Finding a crystal with a chosen electronic permittivity among crystals of space group Amm2

Here we search 10 crystals of space group Amm2 for an electronic permittivity of 3.05 within 0.20. We run PBEsol calculations in VASP 6.6.1, one candidate after the other. The following table gives the minimum direct gap for each candidate, as obtained in earlier calculations.

```
candidate  minimum direct gap (eV)
Ba2ZrTiO6                    3.049
NbTlF8                       2.169
Li8GeSnO8                    3.207
Mg4H7F                       4.564
SrTiO3                       2.275
Al4AsP3                      1.307
Ga3AlN4                      2.200
KNbO3                        2.751
AlGa2InP4                    1.314
PbTiO3                       2.266
```

Earlier results for crystals of space group Amm2 show that those with a larger minimum direct gap mostly have a lower electronic permittivity. We use this to guide the choice.

We start with SrTiO3. Its electronic permittivity is 6.25. To bring the result down, we pick a crystal with a larger minimum direct gap, namely Li8GeSnO8 at 3.207 eV. The calculation gives 3.17. That is within the tolerance, so this crystal is the one we wanted.